The aim is to identify which of 14 crystals of space group C2/m has a maximum zone-centre phonon frequency without LO shift of 685.3 cm⁻¹, within 20.0 cm⁻¹. The maximum zone-centre phonon frequency without LO shift is calculated for one candidate at a time, using PBEsol in VASP. The following table lists the candidates and their known mean atomic mass.

```
candidate	mean atomic mass (u)
Mg2ZnCdO4	36.3
BaCa3O4	40.2
Mg3Zn2O5	28.4
HgSn2C3N6	46.5
Mg2GeSnO6	33.6
Sc4InN5	36.5
MgGeO3	29.0
YScIn2N4	52.4
AlWSe4	87.8
InAg7Se4	98.8
YSc2In3N6	50.6
W2MoSi6	70.2
CoNi3	58.8
Li5NbO5	18.9
```

Earlier results for crystals of space group C2/m show that those with a higher mean atomic mass mostly have a lower maximum zone-centre phonon frequency without LO shift. This relation is used to guide the choice of candidates.

The first candidate is InAg7Se4, whose maximum zone-centre phonon frequency without LO shift comes out as 237.4 cm⁻¹. Since the result falls short of the target, the next candidate should have a lower mean atomic mass. W2MoSi6, at 70.2 u, is selected and yields 444.4 cm⁻¹. The straight line through the two latest results reaches the target at a mean atomic mass near 36.9 u. Sc4InN5, whose mean atomic mass of 36.5 u is the closest among those left, gives 594.1 cm⁻¹. This is too low, so a crystal with a lower mean atomic mass is chosen next: Mg2GeSnO6, with a mean atomic mass of 33.6 u. It gives 689.3 cm⁻¹. The value agrees with the target of 685.3 cm⁻¹ within the tolerance, so this crystal is the one being looked for.